This exercise looks for a minimum direct gap of 3.3 eV, within 0.1 eV, among 13 crystals that contain arsenic. Candidates are run one after the other with HSE06@PBE in GPAW. Before the calculations, each structure was relaxed using r2SCAN.

For guidance we use the mean atomic mass, which is known for all candidates:

\begin{tabular}{lrr}
\hline
candidate & structure & mean atomic mass (u) \\
\hline
AlInSbAs & Pmm2 & 84.62 \\
Al2GaBAs4 & Cm & 54.27 \\
Y2Mg3As4 & P-43m & 61.16 \\
BAs & zinc blende & 42.87 \\
AlBAs2 & Pmn2\_1 & 46.91 \\
Rb4CdAsP & R3m & 80.03 \\
Li3As & Fm-3m & 23.94 \\
AlB3As4 & P-43m & 44.89 \\
Ga3AlAs4 & Cm & 66.98 \\
AlGa3InAs4P & Cm & 68.16 \\
K4ZnAsP & R3m & 46.81 \\
K2As4S7 & C2/c & 46.33 \\
Ta2SbAsO8 & P1 & 57.21 \\
\hline
\end{tabular}

Earlier results for crystals that contain arsenic suggest a rule. Those with a higher mean atomic mass mostly show a smaller minimum direct gap, and this steers the choice. For K2As4S7, the first candidate, the calculation gives 2.7 eV. Since the value is below the target, the next choice is AlB3As4, whose mean atomic mass is lower at 44.89 u. The result is 1.6 eV. AlB3As4 does not follow the rule of thumb: its result lies further from the target. Other factors besides the mean atomic mass matter, so we continue. Since the value is below the target, the next choice is Li3As, whose mean atomic mass is lower at 23.94 u. The result is 3.3 eV. The search ends with this crystal, which meets the target after three runs.